# Looking through films with (001) faces that contain platinum for a wanted density of states near the Fermi level

Candidates: 11 films with (001) faces that contain platinum. Wanted: a density of states near the Fermi level of 1.0 states/eV per atom, allowing 0.1 states/eV per atom. Each is calculated in turn with r2SCAN in the unnamed code.

From previous calculations, the mean nearest-neighbour distance of each candidate is as follows.

\begin{tabular}{lrrr}
\hline
candidate & crystal structure & film & mean nearest-neighbour distance (Å) \\
\hline
PtSn4(001) & Ccce & 12.8 Å & 2.7011 \\
Pt(001) & fcc & 9.9 Å & 2.7556 \\
Ni3PtSi4(001) & – & 11 Å, Pt at the surface & 2.2790 \\
CoNi2PtSi2Ge2(001) & – & 9 Å, Pt at the surface & 2.3546 \\
AlGa3Pt2(001) & – & 8 Å, Al at the surface & 2.5501 \\
Al2Cu2Pt(001) & C2/m & 17.8 Å & 2.5015 \\
Pd2Pt(001) & I4/mmm & 5.9 Å & 2.7444 \\
Ag2Pt(001) & – & 12 Å, Pt at the surface & 2.8292 \\
NiPtSiGe(001) & P2\_1 & 14.1 Å & 2.3396 \\
NbPt8(001) & I4/mmm & 7.8 Å & 2.6919 \\
BaPt4Si4(001) & I4/m & 9.2 Å & 2.4847 \\
\hline
\end{tabular}

For films with (001) faces that contain platinum, a larger mean nearest-neighbour distance has mostly gone with a higher density of states near the Fermi level in earlier results. This guides the choice here.

1. Began with Pt(001) and got 1.6 states/eV per atom.
2. Result above target. Next candidate AlGa3Pt2(001), whose mean nearest-neighbour distance of 2.5501 Å is smaller. It gives 0.2 states/eV per atom.
3. A straight line through the last two results puts the target at a mean nearest-neighbour distance of about 2.6675 Å. Nearest of those left is NbPt8(001), at 2.6919 Å, and it gives 1.0 states/eV per atom.

This crystal meets the target of 1.0 states/eV per atom. Search ended after three runs.